For GaS (single layer), we searched for the biaxial strain in its plane yielding an ionisation energy of 6.81 eV within 0.01 eV, with each run calculated at the HSE06@PBE level in GPAW. All calculations were carried out on structures that had been relaxed beforehand using PBE. Runs can be carried out only at -1.2, 0, +1.2 and +2.4 %, with no intermediate settings.

The search starts at 0 % with a result of 6.73 eV. As the value falls short of the target and one run alone gives no indication of direction, we tried +2.4 % next and obtained 6.60 eV. From a straight line through the last two points, the target should lie at roughly −1.5 %. The run at −1.2 %, the nearest setting available, yields 6.81 eV. The result lies close enough to 6.81 eV to fall within the tolerance, and no further runs are needed.

A full record of these runs, arranged in the order in which they were performed, is given in the table that follows.

| strain (%) | ionisation energy (eV) |
|---|---|
| 0 | 6.73 |
| 2.4 | 6.60 |
| −1.2 | 6.81 |